## Locating the strain along [110] under uniaxial stress at which PbTiO3 (I4/m) reaches a target volume per atom

Target: a volume per atom of 15.53 Å³ for PbTiO3 (I4/m), within 0.02 Å³. Variable: strain along [110] under uniaxial stress. Method: MACE-MPA-0 in MACE. Runs are available only at -1, 0, +1 and +2 %.

At +2 % the result is 15.63 Å³.

The last result was too high. Given that stretching a crystal usually gives it more volume, +1 % is chosen next. It yields 15.52 Å³. The result lies within tolerance. Total: two runs.